### Matching a desired minimum optical phonon frequency among crystals of the Cu3Au type that contain palladium

One of 16 crystals of the Cu3Au type that contain palladium is wanted with a minimum optical phonon frequency of 124.03 cm⁻¹, within 2.00 cm⁻¹. Candidates are calculated one at a time with MACE-MPA-0, using MACE 0.3.16.

The table below lists the mean atomic mass of each candidate, which is already known.

| candidate | mean atomic mass (u) |
|---|---|
| Ag3Pd | 108 |
| PdMo3 | 99 |
| ScPd3 | 91 |
| Li3Pd | 32 |
| Au3Pd | 174 |
| Co3Pd | 71 |
| Pd3Ru | 105 |
| MgPd3 | 86 |
| AuPd3 | 129 |
| Cu3Pd | 74 |
| Pd3Sn | 109 |
| VPd3 | 93 |
| FePd3 | 94 |
| TiPd3 | 92 |
| Fe3Pd | 68 |
| Ni3Pd | 71 |

Past results for crystals of the Cu3Au type that contain palladium suggest that a higher mean atomic mass mostly comes with a lower minimum optical phonon frequency. The search leans on that tendency when picking candidates.

The search starts with Pd3Sn, which gives 103.13 cm⁻¹. Since the value is below the target, the search moves to a crystal with a lower mean atomic mass, namely MgPd3 (86 u), which gives 113.81 cm⁻¹. A straight line through the last two results puts the target at a mean atomic mass of about 64 u. Of the crystals left, Fe3Pd comes closest with 68 u, and it gives 125.47 cm⁻¹. This is within the tolerance of the target value, so this crystal is the answer.